Among 11 crystals that contain carbon, we look for a minimum direct gap of 3.91 eV, within 0.10 eV. Calculations with MS2 in GPAW test the candidates one after another.

Earlier calculations give the formation energy of each candidate. The table lists them.

```
candidate            formation energy (eV/atom)
Ga2CS (R3m)                               -0.02
RbSrCO3F (P-6m2)                          -2.43
Ga4SeC2S (I-4)                            -0.08
Al4SeC2S (I-4)                            -0.60
Al4SeCN2 (I-42m)                          -0.79
Ca2C (antifluorite)                        0.35
LiBC (P6_3/mmc)                           -0.43
Al4CN2O (I-42m)                           -1.37
NaSrCO3F (P-6m2)                          -2.31
In4SeC2S (I-4)                             0.17
LiGaC (P6_3/mmc)                           0.35
```

The choice is guided by earlier results. In crystals that contain carbon, a higher formation energy mostly comes with a smaller minimum direct gap.

Candidate one is Ca2C. Its calculated minimum direct gap is 0.33 eV. Too low. We move to a lower formation energy and pick RbSrCO3F (-2.43 eV/atom). The result is 4.64 eV. Above target, so the search turns to a higher formation energy. NaSrCO3F has -2.31 eV/atom and gives 3.88 eV. The result matches 3.91 eV within the tolerance. The search among the crystals stops here.